This search determined the pressure at which the maximum zone-centre phonon frequency without LO shift of CaO (rock salt) equalled 256.3 cm⁻¹ within 3.0 cm⁻¹, using PET-OMat-S in UPET 0.3.1. Calculations could be carried out only at 0, 3, 6 and 9 GPa.

Starting at 6 GPa, the calculation returned 290.7 cm⁻¹. The result exceeded the target, but one run alone did not indicate the direction. A second run at 3 GPa gave 272.7 cm⁻¹. The straight line through the two most recent results crossed the target near 0.3 GPa. At 0 GPa, the nearest available setting, the result was 255.4 cm⁻¹. The result lay within the tolerance around the target of 256.3 cm⁻¹, so no further run was made.